Elemental crystals: looking for a chosen shear modulus

We look for a crystal with a shear modulus of 401 GPa, give or take 20 GPa, among 13 elemental crystals. The shear modulus is computed for one candidate after another, with MACE-MPA-0 in MACE. From earlier calculations, the volume per atom is already known for every candidate:

| candidate | volume per atom (Å³) |
|---|---|
| Au (hcp) | 18.1 |
| Rb (bcc) | 88.4 |
| Al (fcc) | 16.5 |
| Sb (R-3m) | 32.4 |
| Li (R-3m) | 20.0 |
| C (diamond) | 5.7 |
| Ni (hcp) | 10.9 |
| Ru (fcc) | 14.0 |
| Na (hcp) | 36.5 |
| C (R-3) | 5.5 |
| Sn (I4_1/amd) | 28.4 |
| Al (hcp) | 16.5 |
| Sr (fcc) | 54.8 |

In earlier results for elemental crystals, the ones whose volume per atom is larger mostly have a shear modulus that is lower, so the volume per atom is a useful guide here. We start with Ni, which gives a shear modulus of 84 GPa. Too low a value calls for a smaller volume per atom. The candidate C (R-3), with 5.5 Å³, is calculated next and gives 454 GPa. From a straight line through the last two results, the target lies at a volume per atom of about 6.3 Å³. The best match left is C (diamond), with 5.7 Å³, and it gives 401 GPa. This crystal meets the requirement, which finishes the search after three runs.